The question was which of 9 crystals of three elements came to a band gap of 2.4 eV, within 0.1 eV. Candidates were calculated one after the other with LDA in CP2K 2026.2. Geometry: relaxed with r2SCAN prior to the calculations recorded here.

Listed below is the mean atomic mass of each candidate, known in advance.

<table>
<tr><th>candidate</th><th>structure</th><th>mean atomic mass (u)</th></tr>
<tr><td>CaZnO2</td><td>I4_1/amd</td><td>34.36</td></tr>
<tr><td>Sc5As4Se</td><td>I4/m</td><td>60.34</td></tr>
<tr><td>ZnMoN2</td><td>P6_3/mmc</td><td>47.34</td></tr>
<tr><td>Mg5SeS4</td><td>Imm2</td><td>32.87</td></tr>
<tr><td>Ag5PS4</td><td>Cmc2_1</td><td>69.86</td></tr>
<tr><td>Ga3AlN4</td><td>Cm</td><td>36.52</td></tr>
<tr><td>MgIn2O4</td><td>spinel</td><td>45.42</td></tr>
<tr><td>Ga6Sb5P</td><td>Pmm2</td><td>88.18</td></tr>
<tr><td>ScInN2</td><td>Cm</td><td>46.95</td></tr>
</table>

Among crystals of three elements, a higher mean atomic mass had mostly gone with a smaller band gap in earlier results. The search was steered by this.

The search began with Sc5As4Se. Result: 0.0 eV. Result too low. Moved to a lower mean atomic mass with Mg5SeS4 (32.87 u): 2.6 eV. The last two results, joined by a straight line, placed the target near a mean atomic mass of 34.98 u. The nearest candidate left, CaZnO2 at 34.36 u, was run next and gave 2.4 eV. That matched the target of 2.4 eV within the tolerance, and the search among crystals stopped here.